Adjusting the pressure to set the lattice parameter a of GeSnS2O2 (Cmmm)

At which pressure does the lattice parameter a of GeSnS2O2 (Cmmm) reach 6.5700 Å, within 0.0200 Å? We answer this with a series of PBE calculations in VASP. Runs were possible at 0, 4, 8, 12 and 16 GPa and at no other settings, which limits the question to these points.

At 0 GPa, the initial run gives 6.6670 Å. The value so far was too high. Because pressure usually shortens the lattice parameters, the next run used 8 GPa, which gave 6.4794 Å. A linear estimate from the last two runs points to about 4.1 GPa, so we run at 4 GPa, the closest available setting, and obtain 6.5618 Å. That is close enough to the target of 6.5700 Å, and the search is complete after three runs.